## Finding the pressure that gives SrGeO3 (cubic perovskite) a target minimum direct gap

Calculations with PBEsol in Quantum ESPRESSO 7.5 are used to find the pressure at which SrGeO3 (cubic perovskite) has a minimum direct gap of 1.03 eV, within 0.05 eV. Runs are available only at the following settings: 0, 5, 10 and 15 GPa.

Starting at 10 GPa, the run returns 1.67 eV. Too high, but a single run cannot show which way to move. The second run, at 0 GPa, yields 1.03 eV. This is within the tolerance of the target, and the search ends after two runs.